The aim of this search is to find which of 10 crystals of four elements has an effective electron mass of 0.574 mₑ, within 0.020 mₑ. The effective electron mass is calculated with PBEsol in VASP for one candidate at a time. Earlier calculations give the band gap for each candidate, as shown in the following table.

```
candidate,band gap (eV)
Zr2ZnPbS6 (Pmm2),1.28
Al2BAs2P (I-4m2),0.64
LuScAl2O6 (Fm-3m),1.79
YZrNO2 (Pmma),0.87
Sr2SiCN4 (C2/m),1.46
ZrGe2SnO8 (Cmmm),1.78
MgCd5Te4Se2 (P3m1),0.42
NaLi4ReO6 (C2),2.24
Cs2SnPbBr6 (P4/m),0.96
HfSnSO2 (P4/mmm),0.62
```

Earlier results suggest a useful rule for crystals of four elements: where the band gap is larger, the effective electron mass is mostly larger as well. The search followed this rule in choosing candidates.

1. The first candidate is NaLi4ReO6, and its effective electron mass comes out as 1.803 mₑ.
2. Since the result lies above the target, the next candidate should have a smaller band gap. This is Al2BAs2P, with 0.64 eV, and its calculation gives 0.368 mₑ.
3. By a linear estimate from the last two runs, the target lies at a band gap of about 0.87 eV. The calculation for the nearest remaining candidate, YZrNO2 with 0.87 eV, gives 0.423 mₑ.
4. A linear estimate from the two most recent results places the target near a band gap of 1.50 eV. Among the crystals left, Sr2SiCN4, with 1.46 eV, is closest and yields 0.570 mₑ.

The result agrees with the target of 0.574 mₑ within the tolerance, and the search among the crystals ends here.